Finding the strain along [001] under uniaxial stress at which WMoTeSe3 (Cm) has a desired effective hole mass

Using VASP with r2SCAN+rVV10, we searched for the strain along [001] under uniaxial stress that brought the effective hole mass of WMoTeSe3 (Cm) to 0.956 mₑ, within a tolerance of 0.005 mₑ. Only the settings -1, 0, +1 and +2 % were available for the calculations.

The search began at 0 %, which gave 1.015 mₑ.

With the value above the target and only one run available, the direction was unknown. A second run at +2 % gave 0.956 mₑ. This met the target of 0.956 mₑ within the tolerance, completing the search after two runs.